Which pressure gives Zn (hcp) a volume per atom of 13.74 Å³, within 0.05 Å³? Runs with PBEsol in Quantum ESPRESSO settle it. The search is limited to 0, 2, 4, 6 and 8 GPa, as runs at other settings are not possible.

The search starts at 0 GPa, with a result of 14.02 Å³. So far the result is too high. Because pressure lowers the volume per atom, the search moves to 2 GPa, which gives 13.73 Å³. This is within the tolerance of the target, so the search ends. By interpolation, 13.74 Å³ itself corresponds to about 1.93 GPa.